The question was at which biaxial strain in the (0001) plane the density of La2O3 (P-3m1) reaches 6.81 g/cm³, to within 0.01 g/cm³. I've tried to answer it with PBEsol calculations in Quantum ESPRESSO 7.5. We can run at -3, -2, -1 and 0 %, but not at anything in between or beyond those.

At 0 %, the starting point, the result was 6.76 g/cm³. So far the value had come out too low. As stretching a crystal usually lowers its density, the sensible next step was -1 %, and that run gave 6.81 g/cm³. That falls within the tolerance, so no further runs were needed.